## Finding the biaxial strain in the (001) plane that gives CuIr2S4 (spinel) a chosen mean nearest-neighbour distance

This section looks for the biaxial strain in the (001) plane at which CuIr2S4 (spinel) has a mean nearest-neighbour distance of 2.2856 Å. A deviation of 0.0020 Å is allowed. The calculations use PET-OMAD-S in UPET 0.3.1. The calculations can only be done at -4.5, -3, -1.5 and 0 %.

The first calculation is at 0 %. The result is 2.3018 Å.
So far the result is too high. Since stretching a crystal usually moves its atoms apart, the next setting should be -3 %. The run with -3 % gives 2.2702 Å.
A straight line through the last two runs reaches the target at about -1.5 %. The nearest available setting is -1.5 %. It gives 2.2858 Å.
This is within the tolerance. The search is complete.